## Searching among films with (110) faces for a chosen ionisation energy

Which of 15 films with (110) faces has an ionisation energy of 5.90 eV, within 0.10 eV? We answer this by calculating candidates one by one with PBEsol in Quantum ESPRESSO.

The following table gives the mean nearest-neighbour distance of the candidates, as found in earlier calculations.

| candidate | crystal structure | film | mean nearest-neighbour distance (Å) |
|---|---|---|---|
| Sc2Ga3N5(110) | – | 8 Å, Sc at the surface | 2.0663 |
| Pb5Se4S(110) | I4/mmm | 9.1 Å | 2.9478 |
| AlSb(110) | zinc blende | 8.7 Å | 2.6514 |
| ZrSiO4(110) | F-43m | 8.8 Å | 1.6721 |
| BN(110) | zinc blende | 7.6 Å | 1.5099 |
| TiTaO4(110) | I4_1md | 9.5 Å | 1.8996 |
| CdO(110) | zinc blende | 5.4 Å | 2.1086 |
| TiC(110) | zinc blende | 8.3 Å | 1.9800 |
| InAlN2(110) | P4/mmm | 8.8 Å | 2.0953 |
| PbS(110) | rock salt | 12.5 Å | 2.7635 |
| MgSiN2(110) | I-42d | 14.7 Å | 1.8128 |
| VCrO4(110) | Cmcm | 9.2 Å | 1.7276 |
| Al5B2N7(110) | – | 11 Å, B at the surface | 1.7410 |
| KTi2AlO6(110) | Amm2 | 6.4 Å | 1.8351 |
| LiVF4(110) | I4_1/a | 3.4 Å | 1.8605 |

For films with (110) faces, a larger mean nearest-neighbour distance mostly goes with a lower ionisation energy, as earlier results show. We use this to choose among the candidates. Starting with Pb5Se4S(110), we obtain 4.44 eV. This is too low, so we turn to a crystal with a smaller mean nearest-neighbour distance: CdO(110), with 2.1086 Å. It gives 5.58 eV. Following a straight line through the previous two results leads to a mean nearest-neighbour distance of about 1.8730 Å, so the next candidate is LiVF4(110), at 1.8605 Å. It gives 5.02 eV. The result for LiVF4(110) moved away from the target, against the rule of thumb, so the mean nearest-neighbour distance is evidently not all that matters. Since the result is too low, we move to BN(110), whose mean nearest-neighbour distance of 1.5099 Å is smaller. Its result is 6.63 eV. From a linear estimate based on the last two candidates, a mean nearest-neighbour distance of about 1.6689 Å should meet the target. The nearest remaining crystal is ZrSiO4(110), with 1.6721 Å, and its result is 5.90 eV. The result agrees with 5.90 eV within the tolerance, so this is the crystal that was sought.